The Debye temperature of BaAlGeH (P3m1) is to reach 371 K within 2 K. The pressure needed is found by calculations with PBEsol in Quantum ESPRESSO. Calculations can be run at 0, 2, 4 and 8 GPa and at no other settings.

At 0 GPa: 346 K.

Since the first run, at an extreme setting, fell short, the remaining candidates all lie on one side. 2 GPa gives 360 K.

The last two runs, joined by a straight line, put the target near 3.6 GPa. At 4 GPa, the closest setting available: 372 K.

The search is complete after three runs, as this result lies within tolerance.